Calculations with HSE06 in VASP locate the biaxial strain in the (0001) plane that brings the minimum direct gap of Lu2YSc3O9 (P3m1) to 5.524 eV, within 0.020 eV. All structures are those obtained by prior relaxation with r2SCAN. Values exist only at -3, -1.5, 0, +1.5 and +3 %, with no intermediate settings.

The first run, at 0 %, gives 5.620 eV. The result exceeds the target, and a single run fixes no direction, so a trial at -3 % is made, giving 5.747 eV. Reversing direction, the next run at +3 % yields 5.483 eV. By a straight line through the two latest runs, the target lies at about +2.1 %, so +1.5 % is next, giving 5.589 eV. The search finds no suitable setting. Results for +1.5 % and +3 %, which are neighbours, bracket 5.524 eV without either falling within the tolerance. Interpolating linearly between them gives about +2.4 %, while the closest actual setting is +3 %, at 5.483 eV.